For NiOs3Sb3As5 (Pm), the mean nearest-neighbour distance is to be brought to 2.4915 Å, within 0.0020 Å, by varying the biaxial strain in the (001) plane. Calculations with PET-OMat-S in UPET supply the values. Runs can be performed at -3, -2, -1 and 0 % and at no other settings.

Run one is made at 0 % and gives 2.5128 Å. The current result is too high, and stretching a crystal usually moves its atoms apart. This points to -2 % as the next setting. The run there gives 2.4952 Å. The target has not yet been reached in this direction, so -3 %, further along, is tried next and gives 2.4867 Å. The results for -3 % and -2 %, two neighbouring settings, enclose the target of 2.4915 Å, yet neither is within the tolerance. No setting is found. The best available is -2 %, with 2.4952 Å. Linear interpolation between the two suggests about -2.4 %.